Aim of this series: the biaxial strain in the (001) plane giving YAl8Fe4 (I4/mmm) a volume per atom of 14.396 Å³ within 0.040 Å³, found from runs with PET-OMat-S in UPET. We could run the calculations at -1.6, -0.8, 0, +0.8 and +1.6 %, and at no other settings.

Run 1 was made at +0.8 % and gave 14.810 Å³. So far the result was too high. It is known that stretching a crystal usually gives it more volume. On that basis -0.8 % was chosen next. It gave 14.416 Å³. This result was close enough to the target of 14.396 Å³, within the tolerance, and the search was finished.